**Searching single layers for a target minimum direct gap**

The aim is to find, among 9 single layers, one with a minimum direct gap of 4.7 eV (tolerance 0.1 eV). Each candidate is calculated in turn with rev-vdW-DF2 in Quantum ESPRESSO.

Each candidate's mean nearest-neighbour distance, from earlier calculations:

```
candidate  mean nearest-neighbour distance (Å)
TiS2                                     2.441
Ge2Sb2Se5                                2.806
SnTe                                     2.951
TlF                                      2.458
BaSnF4                                   2.342
MoSeS                                    2.453
Hf3Se5S                                  2.619
Bi2Te3                                   3.110
BN                                       1.450
```

Earlier results for single layers show that those with a larger mean nearest-neighbour distance mostly have a smaller minimum direct gap, which guides the choice. The first candidate is Ge2Sb2Se5, with a minimum direct gap of 0.7 eV. Below the target, hence BN next, whose mean nearest-neighbour distance of 1.450 Å is smaller. Result: 4.7 eV. This lies close enough to the target of 4.7 eV, which makes this crystal the answer.